Calculations with r2SCAN, run in the unnamed plane-wave code, are used here to find the pressure that brings the volume per atom of GaN (zinc blende) to 11.03 Å³ within 0.02 Å³. The search is confined to -2, -1, 0, 0.3, 0.7, 1.5, 3, 5 and 7.5 GPa, as these are the only settings at which runs can be made.

To begin with, a calculation at 0 GPa yields 11.37 Å³.
It is well established that pressure lowers the volume per atom. Given that the current value is too high, 3 GPa is the natural next choice, and it yields 11.21 Å³.
Going by a straight line through the last two runs, the target should be near 6.38 GPa. The nearest setting, 7.5 GPa, produces 10.98 Å³.
With the target somewhere between the runs at 3 GPa and 7.5 GPa, a calculation at 5 GPa follows and yields 11.10 Å³.
Neither 5 GPa nor 7.5 GPa lands within the tolerance, although these neighbouring settings give results on either side of 11.03 Å³. The nearer one is 7.5 GPa, with 10.98 Å³. Interpolating in a straight line, the target would be reached at about 6.46 GPa.